Which strain along [100] under uniaxial stress gives TiTaMo6 (P4/mmm) a volume per atom of 16.203 Å³? We accept any result within 0.005 Å³. To find out, we run SevenNet-l3i5 calculations in SevenNet 0.13.0. Only the following settings can be chosen for a run: 0, +1, +2 and +3 %.

Our starting point is +1 %. There the calculation gives 16.131 Å³. The current value is too low. Here the physics helps, since stretching a crystal usually gives it more volume. The next setting is therefore +3 %. It gives 16.204 Å³. The target is reached at +3 %. The calculated value there is 16.204 Å³. We used two runs in total. One last step is an interpolation between the runs. By that estimate, exactly 16.203 Å³ lies at about +2.97 %.